The aim is to find the share of Nb replaced by V that brings the lattice parameter c of NbC (rock salt) to 4.1745 Å, to within 0.0300 Å. Each run is a calculation with PBEsol in Quantum ESPRESSO. Calculations are available only at 0, 33.3, 66.7 and 100 %.

At 66.7 %, the first calculation gives 4.2606 Å. Too high so far. A second run at 33.3 % is needed to see which way to go, and it gives 4.3662 Å. By a linear estimate from the last two runs, the target lies at about 94 %. The closest setting that can be used is 100 %, and it gives 4.1176 Å. No available setting meets the target of 4.1745 Å. Its value lies between the results for the neighbouring settings 66.7 % and 100 %, but both miss the tolerance. The nearest is 100 %, at 4.1176 Å, and a linear interpolation places the target at about 87 %.